Looking through crystals that contain sulfur for a given mean nearest-neighbour distance

We have 12 crystals that contain sulfur and want one whose mean nearest-neighbour distance is 2.870 Å, plus or minus 0.020 Å. One candidate at a time, we calculate it with rev-vdW-DF2 in VASP.

The table gives the mean atomic mass for each candidate, which we have already.

```
candidate	structure	mean atomic mass (u)
ReMoTe2SeS	P3m1	108.1
ZrHfSn2Se4S4	P3m1	79.3
Sn4Te6SeS	Pm	112.6
NbS2	R3m	52.3
Mo4Te2Se3S3	P3m1	81.0
InGeSbS4	R3m	62.5
ZrTiVS6	P3m1	42.5
PbBi2Te2S2	R3m	134.9
TiS2	P6_3mc	37.3
Ge3SO6	P2_1/m	34.6
GeSnSeS	P2_1/m	75.6
ReMoSe3S	P3m1	91.9
```

Earlier results for crystals that contain sulfur show that those with a higher mean atomic mass mostly have a larger mean nearest-neighbour distance. That gives us a way to choose the next candidate. First we calculate ZrHfSn2Se4S4. The result is 2.643 Å. Since that's too low, we look for a higher mean atomic mass. For ReMoTe2SeS the mean atomic mass is 108.1 u, and the result is 2.558 Å. Against what the rule of thumb suggests, ReMoTe2SeS takes us further from the target, which shows the mean atomic mass isn't the whole story. Since that's too low, we look for a higher mean atomic mass. For PbBi2Te2S2 the mean atomic mass is 134.9 u, and the result is 2.941 Å. The value is above the target, so we move to Sn4Te6SeS, with its lower mean atomic mass of 112.6 u. It gives 2.876 Å. This result falls within the tolerance, which makes this crystal the one being looked for.